Finding the strain along [100] under uniaxial stress at which NiPd4Pt3Si8 (Pm) reaches a wanted density

I search for the strain along [100] under uniaxial stress at which the density of NiPd4Pt3Si8 (Pm) comes to 9.27 g/cm³, accepting a deviation of 0.01 g/cm³. Each run is a MACE-MPA-0 calculation in MACE 0.3.16. For the calculations, I am limited to -3, -1.5, 0, +1.5 and +3 %.

At +1.5 % I obtain 9.14 g/cm³.

With the value too low, I use the fact that stretching a crystal usually lowers its density and pick −1.5 % next. This gives 9.22 g/cm³.

A linear estimate from the last two runs puts the target at about −3.4 %. I use the nearest setting, −3 %, and obtain 9.26 g/cm³.

The run at −3 % gives 9.26 g/cm³, which lies within the tolerance. So the answer is −3 %, found in three runs.